**Finding the biaxial strain in the (001) plane that gives HfTiO4 (Pnc2) the wanted in-plane stress**

At what biaxial strain in the (001) plane does the in-plane stress of HfTiO4 (Pnc2) come to 8.1 GPa, within 0.8 GPa? This is settled by calculations with VASP using PBE. Calculations are available only at -2.4, -1.2, +1.2 and +2.4 %, so the answer has to be drawn from these settings.

The search begins at -1.2 %, where the result is -4.0 GPa. The result so far was too low, and since more stretching needs more tensile stress, the next run used +1.2 %, which gave 4.0 GPa.

Linear estimation from the two most recent results places the target near +2.4 %. The closest setting on offer is +2.4 %, where the result is 8.0 GPa. This value is within the tolerance of the target, so no further runs were needed, and the search was complete after three runs.